Finding a crystal with a given formation energy among crystals that contain magnesium

Which of 11 crystals that contain magnesium has a formation energy of −2.152 eV/atom, within 0.080 eV/atom? To answer this, the formation energy of one candidate after another is calculated with PBEsol in VASP 6.6.1. The volume per atom of each candidate is already known from earlier calculations and is listed in the table below.

| candidate | volume per atom (Å³) |
|---|---|
| Mg3Zn3TeSe3S2 (Pm) | 23.99 |
| RbMgF3 (cubic perovskite) | 13.33 |
| Mg2ZnO3 (C2/m) | 9.47 |
| SrMgCuBi2 (P3m1) | 28.55 |
| Mg3BiAs (C2/m) | 24.39 |
| MgSnS2 (P4/mmm) | 20.89 |
| Mg2Zn3HgTe6 (P3m1) | 30.80 |
| Mg3Zn2GeO6 (P1) | 11.86 |
| MgHgBi (P4/nmm) | 25.06 |
| KMgBi (P4/nmm) | 33.00 |
| NaMgHCl2 (P2/m) | 17.95 |

Earlier results for crystals that contain magnesium show that those with a larger volume per atom mostly have a higher formation energy. This trend guides the choice of the next candidate.

The first candidate is MgHgBi, and its formation energy comes out as −0.143 eV/atom. The result lies above the target, so the next choice is Mg2ZnO3, with a smaller volume per atom of 9.47 Å³. This gives −2.350 eV/atom. A straight line through the last two results puts the target at a volume per atom of about 10.87 Å³. Of the candidates left, Mg3Zn2GeO6 (11.86 Å³) comes nearest, and it gave −1.982 eV/atom. The closest that any computed crystal came was −1.982 eV/atom, for Mg3Zn2GeO6. The earlier results and the search rule suggest that a crystal meeting the target of −2.152 eV/atom would have a volume per atom between 9.47 Å³ and 11.86 Å³. As no untried candidate lies between these two values, the search ends at this point with no crystal found.